At what strain along [001] under uniaxial stress is the volume per atom of CuAg (P2_1/m) equal to 14.175 Å³, within 0.005 Å³? PBEsol calculations in SIESTA give the answer. The available settings are -1.5, -0.75, 0, +0.75 and +1.5 %, and no others can be run.

First run: +1.5 %, result 14.236 Å³. The value so far is too high. Since stretching a crystal usually gives it more volume, the next setting is +0.75 %. It gives 14.207 Å³. The last two results, joined by a straight line, hit the target at about -0.08 %. A run at 0 %, the nearest setting, gives 14.175 Å³. That result is close enough to 14.175 Å³. The search stops after three runs.